**Search over share of In replaced by Ga for a target longitudinal speed of sound in InP (zinc blende)**

Using UPET with PET-OMat-S, we locate the share of In replaced by Ga at which InP (zinc blende) reaches a longitudinal speed of sound of 5.91 km/s to within 0.06 km/s. The available settings are limited to 0, 25, 50, 75 and 100 %.

At 75 %, the first calculation yields 5.45 km/s. This is too low, and a single run does not show which way to go, so we add a run at 50 %. It gives 5.19 km/s. The change goes the wrong way, so the next run uses 100 %, on the other side, and gives 5.94 km/s. This meets the target: at 100 %, the value is 5.94 km/s, after three runs in total. Between the runs, exactly 5.91 km/s corresponds to roughly 98.5 %.